Which of 8 crystals of space group Cm that contain sulfur has a band gap of 0.773 eV, within 0.040 eV? To answer this, the band gap was calculated for one candidate at a time with r2SCAN in the unnamed code. Prior to computing the properties, each structure was relaxed with PBEsol.

Each candidate's mean atomic mass, known before the search, is shown below.

| candidate | mean atomic mass (u) |
|---|---|
| Ag2As2Te2SeS3 | 79.59 |
| Ag2As2Te3S3 | 84.46 |
| Co3Ni3Sn4TeS3 | 75.11 |
| Cs4Fe2S5 | 73.06 |
| Al2GaInS6 | 43.09 |
| Hg3SeS2 | 124.14 |
| Cs4Cr2S5 | 72.36 |
| Cd10Se9S | 93.34 |

Since, for crystals of space group Cm that contain sulfur, a higher mean atomic mass has mostly been found together with a smaller band gap, this trend served as a guide for the choice. The first candidate is Ag2As2Te3S3, with a calculated band gap of 0.000 eV. Since the value falls short, a candidate with a lower mean atomic mass comes next. That is Cs4Cr2S5 (72.36 u), which gives 0.765 eV. Because this result lies within the tolerance, this crystal is the one sought, identified after two runs.